Out of 10 single layers, which one has an ionisation energy of 8.414 eV within 0.090 eV? Candidates are calculated one at a time with HSE06@PBE in GPAW to answer this. The crystal structures were relaxed beforehand with PBE.

Earlier calculations already give the band gap for every candidate, as listed here:

```
candidate  band gap (eV)
ZnCd2Cl6             5.3
SnPbI4               2.8
In3Se2S              2.2
HfSe2                1.4
GeAsSe               2.6
PtSe2                1.8
HfS2                 2.2
ZnHgCl4              3.8
SnPbBr4              3.0
AlInCdSe4            1.2
```

Since earlier results for single layers show that a larger band gap mostly comes with a higher ionisation energy, that relation is used to decide which candidate to try.

1. The search begins with GeAsSe, for which the ionisation energy is 6.178 eV.
2. As the result lies below the target, the search continues with ZnCd2Cl6, where the band gap is larger at 5.3 eV, and obtains 8.912 eV.
3. Being too high, this calls for a candidate with a band gap that is smaller. ZnHgCl4, at 3.8 eV, gives 8.373 eV.

This is the one we were after, which ends the search after three runs.